At which share of Ru replaced by Co does the lattice parameter a of Ru (hcp) come to 2.7341 Å, within 0.0005 Å? We answer this with SevenNet-l3i5 calculations in SevenNet. Runs are available at 0, 2.78, 4.17 and 6.25 % and at no other setting.

Our first run uses 2.78 % and returns 2.7287 Å. The result is too low. One point does not fix the direction, so we test 6.25 %, which yields 2.7233 Å.

The last step goes the wrong way, so we try 0 %, on the other side. It gives 2.7340 Å. This falls inside the tolerance, and no further run is needed.